The task is to find, among 10 crystals of space group R3m that contain arsenic, one with an elastic constant C11 of 85.1 GPa, within 8.0 GPa. Candidates are calculated one by one with PET-OMat-S in UPET 0.3.1.

From earlier calculations, the mean nearest-neighbour distance is known for every candidate. It is listed below.

```
candidate,mean nearest-neighbour distance (Å)
Ga7Sb2As2P3,2.46
Al2In2SbAs3,2.57
In5Sb4As,2.81
MgSnAs2,2.62
Ga2AsP,2.41
GaAlAs2,2.48
AlBAsN,1.80
B5SbAs3P,2.07
GaIn4Sb2As3,2.67
VInAsN,2.25
```

In crystals of space group R3m that contain arsenic, the elastic constant C11 is mostly lower where the mean nearest-neighbour distance is larger. Earlier results show this, and we use it to choose.

The first candidate is In5Sb4As. Its elastic constant C11 comes out at 67.5 GPa. The result is below the target. So the next pick is GaIn4Sb2As3, with a smaller mean nearest-neighbour distance of 2.67 Å. It gives 78.4 GPa. The result is within the tolerance. The search ends with this crystal.